The search covers 8 crystals with the Heusler structure. Target: an elastic constant C12 of 153.45 GPa, within 2.00 GPa. Each candidate is calculated in turn, with PBEsol in VASP 6.6.1.

Known values of the mean nearest-neighbour distance, from earlier calculations, are as follows:

| candidate | mean nearest-neighbour distance (Å) |
|---|---|
| LuPd2Sn | 2.87 |
| NbAlCu2 | 2.62 |
| VNi2Sn | 2.58 |
| LiPd2Sn | 2.71 |
| MnNi2Sb | 2.58 |
| HfInAg2 | 2.89 |
| AlFe2Si | 2.40 |
| V2RuW | 2.61 |

Earlier results cover crystals with the Heusler structure. In these, the elastic constant C12 is mostly lower where the mean nearest-neighbour distance is larger. The search uses this as a guide. The search starts with LiPd2Sn. The result is 123.41 GPa. The value lies below the target. A candidate with a smaller mean nearest-neighbour distance is needed. VNi2Sn, at 2.58 Å, gives 184.98 GPa. The linear estimate calls for a mean nearest-neighbour distance near 2.65 Å. The closest remaining candidate is NbAlCu2, with 2.62 Å. The result is 154.11 GPa. This crystal meets the target of 153.45 GPa. The search stops.